### Search over biaxial strain in the (0001) plane for a chosen elastic constant C33 of YAlN2 (P3m1)

The question for this entry: at which biaxial strain in the (0001) plane does the elastic constant C33 of YAlN2 (P3m1) reach 168.98 GPa, within 4.00 GPa? We answer it with PBEsol calculations in Quantum ESPRESSO 7.5. Only -2, -1, 0, +1 and +2 % are available as settings for a run.

We start at 0 % and get 205.56 GPa. We are above the target and do not yet know which way to move. So the next run is at -1 %, which gives 225.70 GPa. A linear estimate from the last two runs points to about +1.8 %. We run at the closest available setting, +2 %, and get 170.98 GPa. That is close enough to 168.98 GPa to count, so the search ends after three runs.